Which of 10 crystals that contain magnesium reaches a static permittivity of 15.1 within 0.2? I address this with PBE+D3(BJ) calculations in VASP, one candidate after another. The minimum direct gap of each candidate is known from earlier calculations and is listed in the table below.

| candidate | minimum direct gap (eV) |
|---|---|
| MgCdI2Br2 (Pmm2) | 2.4 |
| MgB2F8 (P-3m1) | 8.3 |
| MgZnBr4 (P2/m) | 3.4 |
| MgZnH4O4 (C2/m) | 3.4 |
| MgCl2 (P-4m2) | 5.0 |
| MgCdCl4 (P2/m) | 3.8 |
| MgI2 (CdI2 type) | 3.8 |
| CaMg2Cl6 (C2/m) | 5.1 |
| MgSn3O4 (Amm2) | 2.0 |
| Li2MgO2 (P-3m1) | 5.2 |

Since earlier results for crystals that contain magnesium mostly pair a larger minimum direct gap with a lower static permittivity, I use the minimum direct gap to pick which candidate to try.

For the first candidate, MgZnBr4, the calculation gives 8.5. The result falls short of the target. I therefore choose MgSn3O4, whose minimum direct gap is smaller at 2.0 eV, and obtain 15.1. The value agrees with 15.1 within the tolerance, so this crystal is the answer to the search.